### Dependence of the density of TaSe2 (R3m) on pressure

The question is at which pressure the density of TaSe2 (R3m) reaches 8.8 g/cm³, within 0.1 g/cm³. Calculations with rVV10 in the unnamed plane-wave code answer it. Calculations are available only at 0, 2, 4, 6 and 8 GPa, so the answer must be chosen from these settings.

At 0 GPa, the starting point, the result is 8.2 g/cm³.

Because pressure raises the density, a value that is too low calls for a move to 4 GPa. That setting gives 8.8 g/cm³.

This agrees with the target of 8.8 g/cm³ within the tolerance, so the search ends after two runs.